The question is at which number of layers the effective electron mass of BN (R3m) reaches 0.94 mₑ, within 0.01 mₑ. Calculations with rev-vdW-DF2 in VASP 6.6.1 answer it. The set of accessible settings is limited to 1, 2, 3 and 5 layers.

The first setting is 3 layers. It yields 0.50 mₑ.

This value is too low. One run does not show which way to go. A second run is therefore made at 5 layers. It gives 0.49 mₑ.

The direction was wrong. A run at 2 layers follows on the other side and gives 0.94 mₑ.

The tolerance is met. The search concludes with three runs in total.